### Finding a target elastic constant C44 among crystals that contain aluminium

Calculations with PET-OMAD-S in UPET, done one candidate at a time, were used to find which of 12 crystals that contain aluminium has an elastic constant C44 of 181 GPa, within 4 GPa.

Earlier calculations give the following formation energies for the candidates:

```
candidate     structure  formation energy (eV/atom)
Ti3Ta2Al11         P4mm                       -0.35
AlGaIn2P4          P3m1                       -0.31
Al3Ga2In2As7      I-4m2                       -0.32
AlGa2As3          I-4m2                       -0.35
Al2InBiAs2         P3m1                       -0.15
ScAlN2           P4/mmm                       -1.57
Al4CuRu            I422                       -0.33
YScAl2As4          R-3m                       -0.81
MgAlAu2        P6_3/mmc                       -0.53
Al4As3P           P-43m                       -0.46
TiTaAl2          P4/mmm                       -0.33
Al4P3N            P-43m                       -0.64
```

Among crystals that contain aluminium, a higher formation energy has mostly gone with a lower elastic constant C44 in earlier results, so the search uses that.

The calculated elastic constant C44 of Al4CuRu, the first candidate, is 42 GPa.

Since the value is too low, a lower formation energy is needed. ScAlN2, with -1.57 eV/atom, gives 184 GPa.

That is close enough to 181 GPa to be within the tolerance, so this crystal is the one sought.